The aim is to find the share of Zn replaced by Hg for which ZnS (zinc blende) has a volume per atom of 22.21 Å³, with a tolerance of 0.30 Å³. Each run is a calculation with PBEsol in GPAW. Keep in mind that runs exist for 0, 25, 50, 75 and 100 % only.

The first run, at 25 %, gives 20.64 Å³. The result is below the target. A single run does not tell us the direction, so a second one follows at 75 %, giving 23.80 Å³.

Drawing a straight line through the last two results, we expect the target at about 50 %. The run at 50 %, the nearest setting we can use, gives 22.16 Å³. That is close enough to the target of 22.21 Å³, and the search ends after three runs.